This experiment searches 9 crystals of space group I4/m for an elastic constant C11 of 455.13 GPa, with a tolerance of 8.00 GPa. The elastic constant C11 of each candidate is obtained separately with PET-OMat-S in UPET 0.3.1. The candidates and their formation energy, as obtained in earlier calculations, are set out below.

<table>
<tr><th>candidate</th><th>formation energy (eV/atom)</th></tr>
<tr><td>ThIn4C4</td><td>0.7307</td></tr>
<tr><td>Fe4W</td><td>0.1137</td></tr>
<tr><td>Sc4AlN5</td><td>-1.7548</td></tr>
<tr><td>Sc4GaN5</td><td>-1.5497</td></tr>
<tr><td>Nb5S4</td><td>-0.8782</td></tr>
<tr><td>Hf5Se4</td><td>-0.9462</td></tr>
<tr><td>Hf5P4C</td><td>-1.1525</td></tr>
<tr><td>Sc4InN5</td><td>-1.5030</td></tr>
<tr><td>Zr4HfN5</td><td>-1.8181</td></tr>
</table>

The choice is guided by earlier results for crystals of space group I4/m: in most of them, a higher formation energy is accompanied by a lower elastic constant C11.

Sc4AlN5 is calculated first, giving an elastic constant C11 of 382.87 GPa. The result falls short of the target. The next candidate therefore has a lower formation energy: Zr4HfN5 (-1.8181 eV/atom), which gives 458.87 GPa. The crystal sought has thus been found, and the search is complete.